Which of 12 crystals that contain calcium has an elastic constant C11 of 291.9 GPa, within 10.0 GPa? We calculate the elastic constant C11 for one candidate at a time, with PBE in SIESTA.

For each candidate, the mean nearest-neighbour distance from earlier calculations is listed below.

```
candidate          structure  mean nearest-neighbour distance (Å)
SrCaAsBr              P4/mmm                                 3.07
CaHgGeSe3                P-6                                 2.66
Ca4Li2CdAg              R-3m                                 3.27
BaCa3                  Fm-3m                                 3.87
CaRuO3      cubic perovskite                                 2.12
CaLa               CsCl type                                 3.70
CaCuO2                P4/mmm                                 2.09
CaSc2CO2              I4/mmm                                 2.24
CaPd5                 P6/mmm                                 2.75
CaCdGeSe3                P-6                                 2.75
SrCa               CsCl type                                 3.91
CaLiAlAg               F-43m                                 2.97
```

In earlier results for crystals that contain calcium, the elastic constant C11 is mostly lower where the mean nearest-neighbour distance is larger. This is used to pick candidates.

Starting with CaLiAlAg, we obtain an elastic constant C11 of 54.1 GPa.

Since the value is too low, we pick CaCuO2, whose mean nearest-neighbour distance is smaller at 2.09 Å. The result is 286.7 GPa.

That matches the target of 291.9 GPa, so this crystal is the one sought. The search ends after two runs.